## Selecting among crystals that contain germanium by band gap

This memo describes a search among 11 crystals that contain germanium for a crystal whose band gap is 3.37 eV, within 0.10 eV. Each candidate is calculated in turn with LDA (VWN) in FLEUR. The calculations were performed on crystal structures previously relaxed with PBEsol. Each candidate's mean atomic mass is already available and is shown in the table below.

```
candidate              mean atomic mass (u)
LaRh2Ge2 (I4/mmm)                     98.00
Si2GeSnO8 (Immm)                      31.29
Ge2SnO6 (C2)                          40.00
Si3GeO8 (C2/m)                        23.74
VWGe4 (P4/mmm)                        87.55
TiCo6SiGe5 (P6mm)                     60.98
MgGeO2 (Cmc2_1)                       32.23
Pt2SiGe (P4/mmm)                     122.72
CaMgGe (half-Heusler)                 45.67
Si5GeN8 (F-43m)                       23.22
Si2GeN4 (R3m)                         26.40
```

In earlier results for crystals that contain germanium, the mean atomic mass and the band gap mostly move in opposite directions, so that a higher mean atomic mass tends to mean a smaller band gap. The candidates are picked with this in mind.

First, Si2GeN4 is calculated, giving 2.45 eV. That is too low. A candidate with a lower mean atomic mass is needed, so Si5GeN8 (23.22 u) comes next and gives 3.40 eV. The result lies within the tolerance, which makes this the crystal the search set out to find.